### Choice of strain along [111] under uniaxial stress for a target mean nearest-neighbour distance of MgTe (rock salt)

The aim is to find the strain along [111] under uniaxial stress at which the mean nearest-neighbour distance of MgTe (rock salt) reaches 2.9486 Å, within 0.0010 Å. Calculations with r2SCAN+D3(BJ)+SOC in the unnamed plane-wave code are used. Only the settings -2, -1, 0, +1 and +2 % are accessible to the calculations.

We start at 0 % and obtain 2.9531 Å. The value so far is too high. Since stretching a crystal usually moves its atoms apart, the next setting is −1 %, which gives 2.9479 Å. The result is within tolerance, which ends the search after two runs. Exactly 2.9486 Å corresponds, by interpolation, to about −0.87 %.